The question was which of 13 crystals that contain lead has a maximum zone-centre phonon frequency without LO shift of 320 cm⁻¹, within 20 cm⁻¹. I calculated the maximum zone-centre phonon frequency without LO shift one candidate at a time with r2SCAN in the unnamed plane-wave code.

From calculations done before, the mean nearest-neighbour distance of each candidate is as follows:

\begin{tabular}{lrr}
\hline
candidate & structure & mean nearest-neighbour distance (Å) \\
\hline
Zr3PbO4F6 & Fm-3m & 2.19 \\
LiPbAs & P4\_2/mmc & 2.63 \\
SiSn2Pb & P2\_1/m & 2.64 \\
ZrTi2Pb3O9 & Cm & 2.01 \\
Sr2ZrPbO6 & Fm-3m & 2.25 \\
Pb4Bi2O & I4/mmm & 2.78 \\
ZrSn2Pb3O9 & Pmm2 & 2.13 \\
ZrAl2PbO6 & R32 & 1.97 \\
ScPb2SbO6 & Amm2 & 2.08 \\
CaPbO3 & R-3 & 2.18 \\
Fe2CoPb & F-43m & 2.64 \\
Co2Sn3Pb & Fmm2 & 2.72 \\
CaTi2PbO6 & I-42m & 2.08 \\
\hline
\end{tabular}

Earlier results for crystals that contain lead show that those with a larger mean nearest-neighbour distance mostly have a lower maximum zone-centre phonon frequency without LO shift, so I used that to guide the choice. I started with Sr2ZrPbO6, which gave 809 cm⁻¹. The value was above the target. Going to a larger mean nearest-neighbour distance meant Pb4Bi2O, at 2.78 Å, which gave 102 cm⁻¹. A straight line through the last two results puts the target at a mean nearest-neighbour distance of about 2.62 Å. Of the candidates left, LiPbAs comes nearest (2.63 Å), and it gave 530 cm⁻¹. The last two results, joined by a straight line, point to a mean nearest-neighbour distance of about 2.70 Å. Among those left, Co2Sn3Pb is closest with 2.72 Å. Its result was 206 cm⁻¹. Too low, so I picked SiSn2Pb, whose mean nearest-neighbour distance of 2.64 Å is smaller. Its result was 327 cm⁻¹. That puts it within the tolerance, so I stopped the search with this crystal.